## Data on Zr3N2O3 (Cmcm): biaxial strain in the (001) plane and the resulting mean nearest-neighbour distance

The aim is to find the biaxial strain in the (001) plane at which the mean nearest-neighbour distance of Zr3N2O3 (Cmcm) reaches 2.1081 Å, to within 0.0020 Å. The mean nearest-neighbour distance is calculated with SevenNet-0 in SevenNet 0.13.0. Calculations are available only at the following settings: -1.2, 0, +1.2 and +2.4 %.

A first calculation at 0 % gives 2.1286 Å.

It is known that stretching a crystal usually moves its atoms apart. With the current value too high, the next run therefore uses -1.2 % and returns 2.1094 Å.

The result agrees with the target of 2.1081 Å within the tolerance, so the search stops here.